## Searching over biaxial strain in the (100) plane for a target mean nearest-neighbour distance in InCuPI (I2_12_12_1)

For InCuPI (I2_12_12_1), we look for the biaxial strain in the (100) plane that gives a mean nearest-neighbour distance of 2.445 Å (within 0.002 Å). Calculations with PET-OMat-S in UPET 0.3.1 will tell us. The available settings are -3, -1.5, 0, +1.5 and +3 %. No values in between can be computed here.

Run one, at 0 %, gives 2.460 Å. Physics tells us that stretching a crystal usually moves its atoms apart. The value is too high, so we step to -1.5 %. The result is 2.451 Å. Fit a straight line to the last two points. The target falls at roughly -2.5 %. So we run at -3 %, the nearest setting. We get 2.442 Å. Neither -3 % nor -1.5 % works. They are neighbouring settings, and the target of 2.445 Å lies between their results, but outside the tolerance of each. The best we can offer is -3 %, with 2.442 Å. A straight line between the two points crosses the target at about -2.5 %.

For reference, the next table repeats each run from the text above, in the sequence in which the runs were carried out.

| strain (%) | mean nearest-neighbour distance (Å) |
|---|---|
| 0 | 2.460 |
| -1.5 | 2.451 |
| -3 | 2.442 |